One candidate at a time, HSE06 calculations in PySCF give the band gap of 8 crystals that contain rubidium, until one reaches 2.57 eV within 0.10 eV. A prior relaxation with r2SCAN provided the crystal structures for these calculations. The table below gives the known mean atomic mass for every candidate.

| candidate | mean atomic mass (u) |
|---|---|
| Rb2S (antifluorite) | 67.7 |
| RbI (rock salt) | 106.2 |
| Rb2Se (antifluorite) | 83.3 |
| RbCl (rock salt) | 60.5 |
| RbBr (rock salt) | 82.7 |
| RbClO3 (R3m) | 33.8 |
| RbSrCO3F (P-6m2) | 36.0 |
| Rb2Te (antifluorite) | 99.5 |

Among crystals that contain rubidium, a higher mean atomic mass mostly goes with a smaller band gap, according to earlier results. This guides the choice of candidates.

1. First calculated is RbCl. Its band gap comes out as 6.18 eV.
2. The result lies above the target. Next is Rb2Te, whose mean atomic mass of 99.5 u is higher, and the calculation gives 2.59 eV.

The search ends with Rb2Te, whose result of 2.59 eV meets the target.